## Searching films that contain strontium for a target band gap

The task is to find, among 9 films that contain strontium, a crystal with a band gap of 1.73 eV, within 0.20 eV. Each candidate is calculated in turn with r2SCAN+rVV10 in the unnamed code.

Earlier calculations give the mean nearest-neighbour distance of each candidate, listed below.

```
candidate,crystal structure,film,mean nearest-neighbour distance (Å)
Sr3SiO(100),Pnma,7.1 Å,2.593
BaSrCa2Sb2O(100),I4mm,12.0 Å,2.759
SrNiO3(10-10),P6_3mc,13.9 Å,2.006
SrCaCu2P2(11-20),P-3m1,4.0 Å,2.420
SrAlGaSe4(101),P4/nbm,7.2 Å,2.434
SrGeF6(001),Fm-3m,12.6 Å,1.864
SrTa2O6(11-20),P-31m,10.6 Å,1.972
Sr2Ca2BiSbO(100),I4mm,11.9 Å,2.739
SrW2O6(010),C2/m,13.2 Å,1.931
```

Among films that contain strontium, a larger mean nearest-neighbour distance has mostly gone with a smaller band gap in earlier results, which helps us decide what to try.

1. The search begins with SrCaCu2P2(11-20), which gives 1.01 eV.
2. With the result below the target, the next choice is SrNiO3(10-10), which has a smaller mean nearest-neighbour distance of 2.006 Å. Its result is 1.60 eV.

This crystal is the one we were looking for, and the search stops here.